Using VASP 6.6.1 at the DD-RSH-CAM level, we search for the share of Ti replaced by Si at which the gap between filled and empty levels of BaTiO3 (R3m) equals 5.785 eV within 0.030 eV. The crystal structures were relaxed beforehand with HSE06. The available runs are restricted to settings of 0, 7.14, 11.11 and 25 %.

The search starts at 0 % and returns 5.261 eV.

A result that is too low at the outermost setting leaves only one direction open. The subsequent run therefore used 7.14 %, for which the value was 5.263 eV.

The result approached the target without attaining it, and the next setting, 11.11 %, lies further on. It returns 5.276 eV.

The direction was right but the step too small. A run at 25 %, further along, gives 5.793 eV.

The result agrees with the target of 5.785 eV within the tolerance, which concludes the search.

An interpolation between the calculated points places exactly 5.785 eV at about 24.79 %.